Screening crystals of space group Pnma that contain oxygen by density

Which of the 12 crystals of space group Pnma that contain oxygen has a density of 7.70 g/cm³, within 0.10 g/cm³, is found by calculating candidates in turn with PBEsol in the unnamed code. The candidates, with their known mean atomic mass:

```
candidate  mean atomic mass (u)
YAlO3                     32.78
ZnGeO3                    37.20
Lu3NbO7                   66.35
VO2                       27.65
Cu2HIO                    54.20
MgSiO3                    20.08
Y3NbO7                    42.87
LaScO3                    46.37
CaVO3                     27.80
LaTiO3                    46.95
V2GeO4F2                  30.72
In2O3                     55.53
```

For crystals of space group Pnma that contain oxygen, earlier results indicate that the density is mostly higher where the mean atomic mass is higher. The choice of candidates follows this trend.

First candidate: MgSiO3, with 4.07 g/cm³. To raise the result, Cu2HIO is taken next, with a higher mean atomic mass of 54.20 u. It gives 5.24 g/cm³. The last result is too low, so the next candidate has a higher mean atomic mass: Lu3NbO7, with 66.35 u. It gives 8.81 g/cm³. Since the value exceeds the target, we move to a lower mean atomic mass and take In2O3, whose mean atomic mass is 55.53 u. The result is 7.76 g/cm³. The tolerance is met, and the search ends with this crystal.